# A target effective electron mass among crystals that contain calcium

The question was which of 10 crystals that contain calcium reaches an effective electron mass of 0.862 mₑ within 0.020 mₑ, and we answered it by calculating one candidate at a time with PBE in SIESTA. Earlier calculations provide the band gap for the candidates, as summarised in the table.

```
candidate,structure,band gap (eV)
BaSrCaMgGe2O8,P3m1,3.608
CaClF,P6_3/mmc,5.643
CaBr2,rutile,4.422
Na3CaLuSe4,P-43m,2.346
CaSnB2O6,R-3,3.602
CaTi2SnO6,Fm-3m,1.479
CaZr2PbO6,P4mm,2.879
CaSc2CO2,I4/mmm,0.645
BaCaTi2O6,Amm2,2.228
CaZn3O4,Amm2,1.376
```

For crystals that contain calcium, earlier results show a larger effective electron mass mostly where the band gap is larger, so this trend guides the search.

1. We started with CaSnB2O6, which gives 0.734 mₑ.
2. The value is below the target, and the next candidate therefore has a larger band gap. For CaBr2, with 4.422 eV, the result is 0.848 mₑ.

The result falls within the tolerance, so this is the crystal the search was looking for.